**Looking through crystals that contain carbon for the right maximum zone-centre phonon frequency without LO shift**

This search goes through 11 crystals that contain carbon looking for a maximum zone-centre phonon frequency without LO shift of 727.6 cm⁻¹, within 30.0 cm⁻¹. We run SevenNet-l3i5 in SevenNet 0.13.0 on one candidate at a time. From previous calculations we know the mean nearest-neighbour distance for every candidate. Here they are:

| candidate | structure | mean nearest-neighbour distance (Å) |
|---|---|---|
| Ta4VC5 | R-3m | 2.2043 |
| La6ZnAlC2 | P4/mmm | 2.8034 |
| Si3GeSn2C4 | R3m | 2.0130 |
| TiMoCN | R3m | 2.1226 |
| Ca2SiCO6 | R32 | 1.6214 |
| Au2BC2 | I4/mmm | 1.7686 |
| Mo2SiC | P-6m2 | 2.2927 |
| TaNbSiC | R3m | 2.3266 |
| Ta3W3C2N | P3 | 2.1274 |
| Au2C3I | R-3m | 2.0928 |
| Hf4V2C3N3 | Pm | 2.1516 |

We lean on earlier results for crystals that contain carbon, in which a larger mean nearest-neighbour distance mostly goes together with a lower maximum zone-centre phonon frequency without LO shift. First up is Si3GeSn2C4, with a maximum zone-centre phonon frequency without LO shift of 927.7 cm⁻¹. The result is above the target, so the next pick has a larger mean nearest-neighbour distance. That is Ta4VC5, with 2.2043 Å, and it gives 654.5 cm⁻¹. Drawing a straight line through the two latest results, the target should sit at a mean nearest-neighbour distance of roughly 2.1531 Å. Among those left, Hf4V2C3N3 is nearest at 2.1516 Å. Its result is 713.5 cm⁻¹. With that, we have found the crystal we wanted, and no further candidates need checking.